### Selecting a crystal with a target maximum atomic spin moment from crystals that contain copper

The question addressed here is which of 8 crystals that contain copper has a maximum atomic spin moment of 1.66 μB, within 0.01 μB. The maximum atomic spin moment is calculated with RPBE in GPAW for one candidate at a time. Before these calculations were carried out, the crystal structures had been relaxed with a different method, PBE.

The table below gives the density of states near the Fermi level of the candidates, taken from earlier calculations.

| candidate | DOS within 0.2 eV of the Fermi level (states/eV per atom) |
|---|---|
| AlCo2Cu (P3m1) | 0.827 |
| Co5Cu (P-3m1) | 1.033 |
| Fe2Co3Cu3 (P-4m2) | 0.682 |
| CoCu2Pt (Cmmm) | 1.059 |
| InCo2Cu (P3m1) | 0.806 |
| CuRh (CsCl type) | 1.265 |
| Co3Cu (P-6m2) | 1.024 |
| Co2CuAg (P3m1) | 0.558 |

For crystals that contain copper, earlier results indicate that a higher density of states near the Fermi level mostly comes with a smaller maximum atomic spin moment. This relation is used to direct the search.

For the first candidate, Fe2Co3Cu3, the result is 2.72 μB. Since this is too high, a crystal with a higher density of states near the Fermi level is taken next: CoCu2Pt, with a density of states near the Fermi level of 1.059 states/eV per atom, which gives 1.85 μB. The result is too high, so a candidate with a higher density of states near the Fermi level is needed, and CuRh, at 1.265 states/eV per atom, gives 0.79 μB. After three runs, the search ends without a match. Taken together with the rule that guided the selection, the results so far place the wanted crystal at a density of states near the Fermi level between 1.059 states/eV per atom and 1.265 states/eV per atom, yet none of the candidates still untried falls within that interval. The closest result obtained was that of CoCu2Pt, at 1.85 μB.